This section traces a search for the biaxial strain in the (001) plane at which the density of In2CoNi (P4/mmm) equals 9.46 g/cm³, within 0.01 g/cm³, based on MACE-MPA-0 calculations performed in MACE. No settings other than -2.4, -1.6, -0.8 and 0 % were considered in the runs.

A first calculation at 0 % gives a value of 9.33 g/cm³. The current value is too low, and the physics offers a clear guide here: stretching a crystal usually lowers its density. Following this, the search turns to -1.6 %, where the value is 9.42 g/cm³.

The last two runs, joined by a straight line, point to roughly -2.31 %. At -2.4 %, the closest setting available, the value is 9.46 g/cm³. With the result now inside the tolerance, the search ends. It required three runs in all.